# Crystals that contain molybdenum: selection by Debye temperature

This report covers a search among 12 crystals that contain molybdenum for a Debye temperature of 444 K within 10 K. Each candidate is calculated separately with PBEsol in the unnamed code.

Earlier calculations give the following values of volume per atom for the candidates.

```
candidate           volume per atom (Å³)
VMoSi4 (C2/m)                      12.90
Ti3Mo3C2N4 (P-3m1)                  9.95
Zr2Mo2CN (I-4m2)                   14.08
WMoC (P3m1)                        12.30
TaMoCN (Pmm2)                      10.42
CrMo3N4 (P-6m2)                     9.33
CoMoSi4 (P4/mmm)                   12.46
WMoN2 (Pmc2_1)                      9.90
Mo2SbP (P-6m2)                     16.46
Al3Ru4Mo (I4/mmm)                  13.51
TiNbAlMo (F-43m)                   16.00
Hf3MoN4 (Cmmm)                     11.04
```

For crystals that contain molybdenum, earlier results link a larger volume per atom to a mostly lower Debye temperature. The next candidate is chosen on that basis.

Run 1: Ti3Mo3C2N4, 732 K.

Too high. Moving to a larger volume per atom, Zr2Mo2CN (14.08 Å³) is calculated and yields 441 K.

That matches the target of 444 K, so this crystal is the one sought. The search is complete after two runs.